# Finding the pressure at which WS3 (P6/mmm) reaches a wanted density

At which pressure does the density of WS3 (P6/mmm) reach 4.350 g/cm³, within 0.010 g/cm³? We answer this with GFN1-xTB calculations in tblite. Runs can be performed at 0, 1, 2, 3 and 4 GPa, but not at any intermediate setting.

A first run at 0 GPa gives 4.207 g/cm³. Given that pressure raises the density, we step from a result that is too low to 2 GPa. There we find 4.308 g/cm³. A linear estimate from the last two results points to about 2.8 GPa, so we run at 3 GPa and obtain 4.356 g/cm³. This matches the target of 4.350 g/cm³ within the tolerance, so the search ends.

For reference, all of these runs are collected below in the order they were carried out.

<table>
<tr><th>pressure (GPa)</th><th>density (g/cm³)</th></tr>
<tr><td>0</td><td>4.207</td></tr>
<tr><td>2</td><td>4.308</td></tr>
<tr><td>3</td><td>4.356</td></tr>
</table>